At what strain along [001] under uniaxial stress does In2Te5 (I4/m) get a density of 6.16 g/cm³, within 0.01 g/cm³? Calculations with PBEsol in VASP 6.6.1 answer that. The available runs are at 0, +0.75, +1.5 and +2.25 %, and computing at any other setting was not possible.

At 0 %, the first calculation comes out at 6.20 g/cm³.

Here the physics helps: stretching a crystal usually lowers its density. With the current value too high, the search moves to +0.75 %, giving 6.17 g/cm³. That is within tolerance of the target, so the search stops here.